Target: an elastic constant C33 of 168.79 GPa, within 10.00 GPa. The candidates are 11 crystals that contain boron. Their elastic constant C33 is calculated one by one with r2SCAN in VASP 6.6.1.

Earlier calculations supply the mean nearest-neighbour distance. The table gives it for every candidate.

| candidate | mean nearest-neighbour distance (Å) |
|---|---|
| B2SbAs (R3m) | 2.12 |
| GaBAs2 (P-4m2) | 2.22 |
| InBPN (P3m1) | 1.82 |
| InBP2 (R3m) | 2.13 |
| CrB3 (R-3m) | 1.83 |
| AlB2 (P6/mmm) | 1.94 |
| InBAs2 (P-4m2) | 2.28 |
| VB2 (P6/mmm) | 1.91 |
| InBSbN (P3m1) | 1.90 |
| CrB2 (P6/mmm) | 1.92 |
| InB2As3 (P3m1) | 2.16 |

Earlier results cover crystals that contain boron. In them, a lower elastic constant C33 usually accompanies a larger mean nearest-neighbour distance. That trend guides which candidate comes next. The opening candidate is CrB2, with a result of 397.31 GPa. The result is above the target. So a crystal with a larger mean nearest-neighbour distance comes next: GaBAs2, at 2.22 Å. It yields 193.42 GPa. A linear estimate from the last two results points to a mean nearest-neighbour distance near 2.26 Å. The closest candidate left is InBAs2, with 2.28 Å. Its result is 165.90 GPa. That is the crystal looked for. No further candidates are needed.